A wanted volume per atom for TiSiO4 (F-43m), reached by changing the biaxial strain in the (001) plane

Search over biaxial strain in the (001) plane for TiSiO4 (F-43m). Target volume per atom: 20.500 Å³ within 0.020 Å³. Each run is an LAK calculation in VASP. Calculations can be done for -1.5, -0.75, 0, +0.75 and +1.5 % and for no other settings.

At 0 %, the first calculation gives 20.660 Å³. The value so far is too high. It is known that stretching a crystal usually gives it more volume. So the next setting is -0.75 %. It gives 20.578 Å³.

A straight line through the last two runs reaches the target at about -1.46 %. The nearest available setting is -1.5 %. It gives 20.488 Å³. This is within the tolerance. The search ends here.